For Mg2Sn (antifluorite), the pressure is sought that yields a linear thermal expansion coefficient at 300 K of 14.23 ×10⁻⁶/K, with a tolerance of 0.20 ×10⁻⁶/K. Answers are obtained from PBEsol calculations carried out with VASP. The available runs are restricted to settings of 0, 0.5, 1 and 1.5 GPa.

At 0 GPa, the first result is 16.11 ×10⁻⁶/K. A result that is too high at the outermost setting leaves only one direction open. The subsequent run therefore used 1 GPa, for which the value was 14.71 ×10⁻⁶/K.

From a linear estimate through the last two points, the target is expected near 1.34 GPa. We therefore run at 1.5 GPa, the closest available setting, and obtain 13.91 ×10⁻⁶/K. No available setting meets the target of 14.23 ×10⁻⁶/K within the tolerance. The adjacent settings 1 GPa and 1.5 GPa bracket it, and the nearer result is that of 1.5 GPa, namely 13.91 ×10⁻⁶/K. A straight line between the two results would reach the target near 1.30 GPa.